The task is to find the pressure at which Pt2Si (I4/mmm) has a lattice parameter c of 5.9022 Å, to within 0.0060 Å. Each run uses PBE in VASP. Runs can only be done at 0, 2.5, 5 and 10 GPa. Nothing in between is available.

A first run at 0 GPa gives a value of 6.0213 Å. We know that pressure usually shortens the lattice parameters. With the value so far too high, the next setting to try is 2.5 GPa. It gives 5.9888 Å. A straight line through the last two runs reaches the target at about 9.2 GPa. The nearest available setting is 10 GPa, which gives 5.9021 Å. This meets the tolerance, which ends the search after three runs.